Search over thickness of a hydrogen-capped film with (110) faces for the band gap of Si (diamond)

For Si (diamond), the thickness of a hydrogen-capped film with (110) faces giving a band gap of 2.2 eV, within 0.1 eV, was sought. The runs used PBE in SIESTA 5.4.2. Runs were available for 3.9, 7.7, 11.6 and 15.5 Å, and only for these.

The search began at 15.5 Å, which gave 0.9 eV. Next came 11.6 Å, which gave 1.0 eV. It was chosen because the first run, made at an extreme setting, had given a value that was too low, leaving settings on one side only. The last step went the right way but not far enough, so 7.7 Å, further on, was run next. It gave 1.3 eV. Moving in the same direction, the next run was at 3.9 Å, which gave 2.2 eV. This lay close enough to 2.2 eV, and the search was ended after four runs.

The runs described above are listed below in the order in which they were carried out.

| thickness (Å) | band gap (eV) |
|---|---|
| 15.5 | 0.9 |
| 11.6 | 1.0 |
| 7.7 | 1.3 |
| 3.9 | 2.2 |